# Adjusting biaxial strain in the (100) plane to reach a target density in LuMnHg2 (P4/mmm)

At which biaxial strain in the (100) plane does LuMnHg2 (P4/mmm) have a density of 12.14 g/cm³, to within 0.01 g/cm³? Calculations with MACE-MPA-0 in MACE are used to answer this. At present, the calculations can be carried out at -2, -1, 0, +1 and +2 % only.

At 0 %, the first result is 12.35 g/cm³. At present the value is too high. Physics tells us that stretching a crystal usually lowers its density, so +2 % comes next. Its result is 12.15 g/cm³. That is close enough to 12.14 g/cm³, and the search stops after two runs.